Which of the crystals that contain tellurium has the wanted mean nearest-neighbour distance?

Here the question was which of 10 crystals that contain tellurium reaches a mean nearest-neighbour distance of 2.772 Å, to within 0.020 Å. The candidates were done one after another with PBEsol in GPAW 26.7.0.

The table below gives the mean atomic mass of each candidate, which was known in advance.

<table>
<tr><th>candidate</th><th>structure</th><th>mean atomic mass (u)</th></tr>
<tr><td>Na2Zn2TeC</td><td>Pmm2</td><td>53</td></tr>
<tr><td>Cr3Ag2TeS6</td><td>P-62m</td><td>58</td></tr>
<tr><td>RhTe</td><td>wurtzite</td><td>115</td></tr>
<tr><td>GeBiSbTe4</td><td>I-4m2</td><td>131</td></tr>
<tr><td>KAg2SbTe4</td><td>I-42m</td><td>111</td></tr>
<tr><td>GeAs2Te2S2</td><td>Cm</td><td>77</td></tr>
<tr><td>K2AlInTe4</td><td>I-42m</td><td>91</td></tr>
<tr><td>CdHg2Te3</td><td>Imm2</td><td>149</td></tr>
<tr><td>TaWTe3S</td><td>Pm</td><td>130</td></tr>
<tr><td>Zr6VTe2</td><td>P-62m</td><td>95</td></tr>
</table>

A helpful pattern from earlier work on crystals that contain tellurium is that those with a higher mean atomic mass mostly have a larger mean nearest-neighbour distance. We can use that to decide which candidate to try. Starting with RhTe, the calculated mean nearest-neighbour distance is 2.508 Å. The result is below the target. I therefore moved to a crystal with a higher mean atomic mass, namely GeBiSbTe4 (131 u), which gives 2.984 Å. From a linear estimate based on the last two results, a mean atomic mass of about 124 u is needed. Among the remaining crystals TaWTe3S, at 130 u, is nearest to that. It gives 2.645 Å. So the search ends here with no hit. It is worth seeing how that conclusion is reached. The results and the guiding rule together say the wanted crystal should have a mean atomic mass between 130 u and 131 u, and when I checked the candidates we had not run yet, none of them fell between those values. The closest result was TaWTe3S's, at 2.645 Å.